Using CP2K and LDA, we search for the biaxial strain in the (001) plane at which ZnS (zinc blende) reaches a maximum zone-centre phonon frequency without LO shift of 311.07 cm⁻¹ within 1.00 cm⁻¹. Calculations are available only at the following settings: -3.6, -2.4, -1.2 and 0 %.

At 0 %, the first result is 295.46 cm⁻¹. Here the first result is too low, and it came from an extreme setting. That leaves settings on one side only. Taking -2.4 % next, we obtain 310.96 cm⁻¹. This is within the tolerance, so the search ends.